Determination of the strain along [110] under uniaxial stress at which Ni3Si (Cu3Au type) reaches a specified product of resistivity and mean free path

The aim is to determine the strain along [110] under uniaxial stress for which Ni3Si (Cu3Au type) attains a product of resistivity and mean free path of 24.76 ×10⁻¹⁶ Ω m², within a tolerance of 0.04 ×10⁻¹⁶ Ω m². The calculations are carried out in Quantum ESPRESSO with PBEsol. Calculations are available only at the following settings: -2.4, -1.6, -0.8 and 0 %.

A first calculation at -0.8 % returns 24.62 ×10⁻¹⁶ Ω m². As the result falls short of the target and the direction of change is not yet known, a further run follows at -2.4 %, giving 25.24 ×10⁻¹⁶ Ω m². Between -2.4 % and -0.8 % the value passes through the target, so a run at -1.6 % is made in that interval. It returns 24.75 ×10⁻¹⁶ Ω m². The deviation from the target is within the tolerance, and the search stops here. By interpolation between the results, the setting for exactly 24.76 ×10⁻¹⁶ Ω m² is estimated at about -1.616 %.